The question is which of 12 crystals that contain nickel reaches a maximum atomic spin moment of 0.37 μB, with a tolerance of 0.09 μB. PBE calculations in VASP 6.6.1 test one candidate at a time. Each candidate's volume per atom is known from earlier calculations and appears in the following table.

```
candidate	structure	volume per atom (Å³)
Co3Ni3Ru2	P-4m2	11.8
FeNiO3	R-3	9.1
CsNiI3	P6_3/mmc	39.6
Fe3Ni5Pt2	C2/m	12.3
La3NiIr8	P6_3/mmc	18.4
YZn2Fe2Ni	P6/mmm	15.4
LaZnNi12	Fm-3c	12.8
Ba2NiMoO6	Fm-3m	13.3
Y6GaNi2	Immm	24.8
NiAu3Pb2	Pmna	20.6
Na2NiO2	I4/mmm	19.6
SrNi2P2	Immm	16.5
```

Earlier results for crystals that contain nickel link volume per atom and maximum atomic spin moment: where the volume per atom is larger, the maximum atomic spin moment is mostly smaller. This rule guides the search.

1. The first candidate is Ba2NiMoO6, and its maximum atomic spin moment comes out as 1.58 μB.
2. That lies above the target. Choosing a larger volume per atom leads to Y6GaNi2, at 24.8 Å³, which gives 0.00 μB.
3. A linear estimate puts the target near a volume per atom of 22.1 Å³, so NiAu3Pb2, the nearest remaining at 20.6 Å³, comes next. The result is 0.32 μB.

Its result matches the target of 0.37 μB within the tolerance, and the search stops after three runs.